On the dependence of the band gap of SiGe2SnO8 (Immm) on biaxial strain in the (010) plane

At which biaxial strain in the (010) plane does the band gap of SiGe2SnO8 (Immm) reach 1.856 eV, within 0.020 eV? Calculations with PBEsol+D3 in SIESTA 5.4.2 are used to answer this. For the structures themselves, a prior relaxation with PBEsol was used. Calculations are available at -2.4, -1.6, -0.8 and 0 % and at no other settings.

The search opens with a run at 0 %, which gives 1.707 eV. The first run was placed at one end of the range of settings, and its result came out too low. Only settings on one side are left to try, so the search moves to -1.6 %, which gives 2.023 eV.

A linear estimate from the last two results puts the target near -0.75 %. The closest setting that can be used is -0.8 %, where the result is 1.864 eV. That is close enough to the target of 1.856 eV, so no further run is needed.